Among 14 crystals of space group Amm2, you look for a Young's modulus of 82.1 GPa, with a tolerance of 8.0 GPa. The calculations run one by one in VASP 6.6.1 with PBEsol.

The following table shows, for each candidate, the volume per atom that earlier calculations report.

```
candidate   volume per atom (Å³)
K4Ag2BiAs                   31.9
AlGaIn2Sb4                  31.7
MgTa2O6                     17.1
AlB3As4                     15.9
AlB3P4                      13.7
La2ZnSi                     25.3
B4BiP3                      13.5
AlB3Sb4                     20.7
HgPb3Te3Se                  31.8
Zn4TeSeS2                   22.1
MgV2ZnO6                    13.9
BaSiO3                      13.2
NbGaPb2O6                   12.7
Si5Ge3                      21.0
```

For crystals of space group Amm2, previous calculations show that volume per atom and Young's modulus mostly move in opposite directions. A larger volume per atom thus points to a lower Young's modulus, and we choose accordingly.

1. The first candidate is B4BiP3, and its Young's modulus comes out as 267.5 GPa.
2. The result lies above the target. You move to a larger volume per atom and pick AlGaIn2Sb4 (31.7 Å³), which yields 59.1 GPa.
3. That is too low, so the next candidate has a smaller volume per atom: La2ZnSi, with 25.3 Å³. It gives 39.7 GPa.
4. The result for La2ZnSi moves away from the target, against the rule of thumb, so the volume per atom is not all that counts. The search continues. To raise the value, you take Si5Ge3, with a smaller volume per atom (21.0 Å³), and obtain 141.8 GPa.
5. A straight line through the last two results puts the target at a volume per atom of about 23.5 Å³. Of the candidates left, Zn4TeSeS2 comes nearest with 22.1 Å³, and it gives 77.1 GPa.

The value is close enough to 82.1 GPa, so this crystal is the answer.